Screening crystals that contain iron for a set density

Which of 14 crystals that contain iron has a density of 10.8 g/cm³, within 0.2 g/cm³? We calculate the density of one candidate at a time with PBE in VASP.

The mean atomic mass of every candidate is already known, as the table below lists.

```
candidate	structure	mean atomic mass (u)
AlFe3Mo3Ge	Pm	69.4
TaV4FeO12	Cmmm	35.1
Ba2FeNiO6	P4/mmm	48.5
SrCaFePbO6	F-43m	48.7
MnFe4CoNi2	P4/mmm	56.8
LiFeP2O7	P2_1	21.5
Fe2Co2NiPt	Amm2	80.6
Cr3FeCo2O8	R-3m	32.7
AlFe2W	Heusler	80.6
FeCu3Si4	R3	44.9
FePdB	Cm	57.7
ScTaFe4	P6_3mc	74.9
Ca2FeSbO6	P4/mmm	35.4
Fe3CoB4	Pm	33.7
```

For crystals that contain iron, earlier results link the two properties: where the mean atomic mass is higher, the density is mostly higher too. That pattern steers the search.

1. The first candidate is FePdB, and its density comes out at 8.9 g/cm³.
2. Since the value lies below the target, we choose AlFe3Mo3Ge for its higher mean atomic mass, 69.4 u. Its result is 8.3 g/cm³.
3. AlFe3Mo3Ge goes the wrong way, which shows that the mean atomic mass alone does not decide the outcome. We carry on. To raise the value, we try Fe2Co2NiPt, with a mean atomic mass of 80.6 u, which is higher. It returns 11.0 g/cm³.

This crystal fits the target, and the search finishes after three runs.